Which of the crystals that contain magnesium has the wanted maximum zone-centre phonon frequency without LO shift?

Here the question is which of 11 crystals that contain magnesium reaches a maximum zone-centre phonon frequency without LO shift of 185.1 cm⁻¹, within 10.0 cm⁻¹. The candidates are calculated with PET-OMAD-S in UPET, one at a time.

The table below gives the known mean atomic mass of each candidate.

```
candidate             mean atomic mass (u)
SrMg2 (P6_3/mmc)                      45.4
Y3Mg2In (P-3m1)                       71.7
MgCu2 (cubic Laves)                   50.5
Mg2ZnSi2 (P2/c)                       34.0
Mg2SeS (P-4m2)                        39.9
MgZnAgSn (F-43m)                      79.1
CaMgC2N4 (C2/m)                       18.1
MgZnCdO3 (P3m1)                       41.7
Li6MgZn (P4/mmm)                      16.4
LiMgP (half-Heusler)                  20.7
NaMgAs (P4/nmm)                       40.7
```

For crystals that contain magnesium, a higher mean atomic mass has mostly gone together with a lower maximum zone-centre phonon frequency without LO shift in earlier results. We use this to decide which candidate to try.

1. The first candidate is CaMgC2N4, with a maximum zone-centre phonon frequency without LO shift of 2076.9 cm⁻¹.
2. Too high. MgZnAgSn, with a higher mean atomic mass of 79.1 u, comes next. It yields 181.4 cm⁻¹.

This crystal therefore meets the target, and the search stops after two runs.